The question is at which pressure the change in volume per atom of Ti2Ni (Fd-3m) reaches -4.44 %, within 0.20 %. Calculations with PET-MAD-S 1.6 in UPET answer it. The available settings are limited to 1.5, 3, 4.5 and 6 GPa.

We begin with a run at 4.5 GPa. This gives -3.33 %.

The result is above the target. A single run gives no direction. So a second run follows at 3 GPa, and it gives -2.27 %.

A linear estimate from the last two runs puts the target near 6.1 GPa. The closest setting that can be used is 6 GPa. The run there gives -4.33 %.

That meets the target of -4.44 %. No further runs are needed.

All runs from this section appear in the table below. They are given in the order in which they were made.

| pressure (GPa) | change in volume (%) |
|---|---|
| 4.5 | -3.33 |
| 3 | -2.27 |
| 6 | -4.33 |